At which biaxial strain in the (0001) plane does the density of MoTeS (R3m) reach 6.462 g/cm³, within 0.010 g/cm³? This is answered here by calculations with optB88-vdW in SIESTA. For reference, the available settings are -2.4, -1.6, -0.8 and 0 %, and no others.

The search starts at 0 %, with a result of 6.388 g/cm³. A value that is too low calls for a change of setting, and stretching a crystal usually lowers its density. The next choice is -1.6 %, with a result of 6.527 g/cm³. A linear estimate from the last two runs puts the target near -0.85 %. The closest setting that can be used is -0.8 %, and it gives 6.458 g/cm³. The result meets the target within the tolerance, which ends the search after three runs.